Determination of the share of C replaced by Si that yields a target lattice parameter a in C (diamond)

Calculations with PBEsol in GPAW 26.7.0 are used to find the share of C replaced by Si at which the lattice parameter a of C (diamond) is 3.5094 Å, within 0.0900 Å. The set of settings at which runs are possible is limited to 0, 62.5, 87.5 and 100 %.

The initial run is made at 87.5 % and yields 5.1663 Å. As the result is too high and its dependence on the setting is not yet known, a second run follows at 62.5 %, which yields 4.6435 Å.

A straight line through the last two runs reaches the target at about 8 %. The nearest available setting, 0 %, gives 3.5511 Å. This value meets the target of 3.5094 Å within the tolerance, and no further run is needed.